Among 9 single layers, one is sought whose electron affinity is 5.017 eV, within 0.100 eV. Each candidate is calculated in turn, using MS2 in GPAW 26.7.0. These calculations start from structures relaxed with r2SCAN.

Earlier calculations give the band gap for every candidate. They are listed below.

```
candidate   band gap (eV)
WMoSe4              1.459
CoBr2               1.497
ZnH2O2              2.582
CdI2                2.830
Hf2TeSeS2           0.638
WSeS                1.667
Ga8Te2Se5S          2.172
MgI2                4.233
MoSeS               1.509
```

Among single layers, the band gap and the electron affinity mostly move in opposite directions. So a larger band gap points to a smaller electron affinity. This guides the next choice.

First, WMoSe4 is calculated. The result is 3.946 eV. Since this is too low, Hf2TeSeS2 is chosen next. Its band gap, 0.638 eV, is smaller. It gives 4.953 eV. That matches the target. No further crystal needs to be checked.